# Finding a crystal of a chosen estimated Vickers hardness among crystals of three elements

Sought: which of 15 crystals of three elements has an estimated Vickers hardness of 17.7 GPa, within 0.5 GPa. The estimated Vickers hardness is calculated with PET-OMAD-S in UPET, one candidate at a time. Earlier calculations give the following values of volume per atom for the candidates.

<table>
<tr><th>candidate</th><th>structure</th><th>volume per atom (Å³)</th></tr>
<tr><td>GaIn3N4</td><td>P-43m</td><td>14.4</td></tr>
<tr><td>Si3Ge3N8</td><td>R3</td><td>10.4</td></tr>
<tr><td>AlIn2N3</td><td>P3m1</td><td>13.8</td></tr>
<tr><td>AlIn3N4</td><td>P3m1</td><td>14.2</td></tr>
<tr><td>Si3GeSn2</td><td>Cm</td><td>24.7</td></tr>
<tr><td>AlGa2As3</td><td>I-4m2</td><td>22.8</td></tr>
<tr><td>In2AsP</td><td>Ima2</td><td>26.8</td></tr>
<tr><td>In5Sb2P3</td><td>Imm2</td><td>28.7</td></tr>
<tr><td>AlGa3Sb4</td><td>R3m</td><td>28.7</td></tr>
<tr><td>InBAs2</td><td>R3m</td><td>20.3</td></tr>
<tr><td>B4SbAs3</td><td>P-43m</td><td>14.6</td></tr>
<tr><td>SiGe3Sn2</td><td>Cm</td><td>25.8</td></tr>
<tr><td>Ga7BP8</td><td>Pm</td><td>18.8</td></tr>
<tr><td>Si5GeSn2</td><td>P1</td><td>23.5</td></tr>
<tr><td>Si8GeC7</td><td>Pm</td><td>11.4</td></tr>
</table>

Earlier results for crystals of three elements show that those with a larger volume per atom mostly have a lower estimated Vickers hardness. This was used to guide the choice.

A first calculation, for AlIn2N3, gives 9.1 GPa. The result is too low, so a crystal with a smaller volume per atom is taken next: Si3Ge3N8, with 10.4 Å³. It gives 17.5 GPa. The crystal sought has been found.